I searched 13 crystals that contain tungsten for a density of states near the Fermi level of 0.45 states/eV per atom within 0.02 states/eV per atom. The density of states near the Fermi level of each candidate was computed individually with TPSS in VASP.

I list below the mean nearest-neighbour distance of the candidates, as known from earlier calculations.

| candidate | structure | mean nearest-neighbour distance (Å) |
|---|---|---|
| W3Mo2 | Fmmm | 2.74 |
| VWGe2 | Pmm2 | 2.59 |
| WMoN2 | P-3m1 | 2.19 |
| TiAlPtW | P4mm | 2.69 |
| PtW3 | Pm-3n | 2.57 |
| WN | WC type | 2.21 |
| KCaNbWO6 | F-43m | 2.15 |
| Nb2W3C2N3 | Pm | 2.20 |
| WMo | CsCl type | 2.73 |
| WS3 | ReO3 type | 2.34 |
| NiW3 | Cu3Au type | 2.75 |
| WSiC2 | P3m1 | 1.93 |
| WSi2C3 | P3m1 | 1.91 |

Earlier results for crystals that contain tungsten show that those with a larger mean nearest-neighbour distance mostly have a higher density of states near the Fermi level, and I used this to guide the choice.

1. I began with WN, which gave 0.52 states/eV per atom.
2. This is too high, so I turned to a crystal with a smaller mean nearest-neighbour distance: KCaNbWO6, whose mean nearest-neighbour distance is 2.15 Å. It gave 0.24 states/eV per atom.
3. A straight line through the last two results put the target at a mean nearest-neighbour distance of about 2.19 Å. Of the remaining candidates, WMoN2 came nearest (2.19 Å) and gave 0.45 states/eV per atom.

This crystal is the one that was sought, and the search ended after three runs.